Here we search for the share of Se replaced by S that brings the maximum zone-centre vibration frequency of Cd4TeSe3 (Pmm2) to 268 cm⁻¹ within 4 cm⁻¹, using r2SCAN in VASP 6.6.1. Only 0, 33.3, 66.7 and 100 % can be chosen as settings for a run.

The starting run at 0 % comes out at 184 cm⁻¹. The first run used a setting at one end of the range, and its value came out too low. That leaves only settings on one side, so the next run uses 33.3 %, which gives 260 cm⁻¹. The last step went the right way but not far enough, so we go further, to 100 %. This gives 282 cm⁻¹. The linear estimate from the two latest results is about 58 %. The closest setting to that is 66.7 %, which gives 278 cm⁻¹. Here the search ends without a match. The results for 33.3 % and 66.7 % lie on either side of 268 cm⁻¹, and both are outside the tolerance. The better of the two is 33.3 %, at 260 cm⁻¹. Linear interpolation puts the target at about 48 %.

For reference, all of these runs are collected here in the order they were carried out.

```
share replaced (%)  max. vibration at Γ (cm⁻¹)
0                                          184
33.3                                       260
100                                        282
66.7                                       278
```